Which of 15 point defects in crystals that contain arsenic has a change in volume per atom of 2.0 %, to within 0.3 %, is determined by calculating one candidate after another with LDA in Quantum ESPRESSO 7.5. For each candidate, the distance to the site's neighbours has been obtained in earlier calculations. These values are collected in the table below.

| candidate | crystal structure | defect | mean distance to neighbours (Å) |
|---|---|---|---|
| GaIn5As3N3 | P31m | 20% Ge | 2.4204 |
| Ga6As5P | P3m1 | Hg-doped, cell of 36 atoms | 2.5215 |
| Al4Ga2As5P | P3m1 | Te-doped, cell of 36 atoms | 2.6769 |
| Ga5AsP4 | R3m | Ge-doped, cell of 30 atoms | 2.3806 |
| As | R-3m | 12.5% Pb, +2.4% biaxial strain in the (0001) plane | 2.7547 |
| Ga3InAs4 | P-43m | 25% Si | 2.4253 |
| In6SbAs2P3 | P31m | 16.7% Pb | 2.7555 |
| AlGa2AsP2 | P3m1 | 25% Sn | 2.6214 |
| InAs | zinc blende | Ga-doped, cell of 32 atoms | 2.4615 |
| GaIn2AsP2 | P3m1 | Pb-doped, cell of 24 atoms | 2.6988 |
| In2AsP | P3m1 | Pb-doped, cell of 36 atoms | 2.7115 |
| Ga4AsN3 | P3m1 | Ge-doped, cell of 32 atoms | 2.3264 |
| Al2AsP | P-4m2 | Ge-doped, cell of 32 atoms | 2.4141 |
| Ga5As3P2 | I-4m2 | Si-doped, cell of 30 atoms | 2.3663 |
| Al2In2As3P | Pm | 12.5% Pb | 2.7254 |

Earlier results for point defects in crystals that contain arsenic show that those with a larger distance to the site's neighbours mostly have a larger change in volume per atom. This was used to guide the choice of candidates. The first candidate is In6SbAs2P3 with 16.7% Pb, for which a change in volume per atom of 3.5 % is obtained. With the result above the target, Te-doped Al4Ga2As5P is selected next for its smaller distance to the site's neighbours of 2.6769 Å. This yields 2.0 %. This is within the tolerance of the target, 2.0 %, and this crystal is therefore identified as the one sought. The search ended after two runs.